We ask at which biaxial strain in the (0001) plane the band gap of SrGaSiH (P3m1) reaches 0.62 eV, within 0.01 eV. r2SCAN+D3(BJ) calculations in GPAW 26.7.0 answer this. Calculations are available only at -2, -1, 0, +1 and +2 %.

At +2 %, the result is 0.56 eV.

The search began at an end of the available settings. That result falls short of the target. The next candidate is +1 %, on the only side left. It yields 0.62 eV. This value is close enough to 0.62 eV. The search is complete after two runs.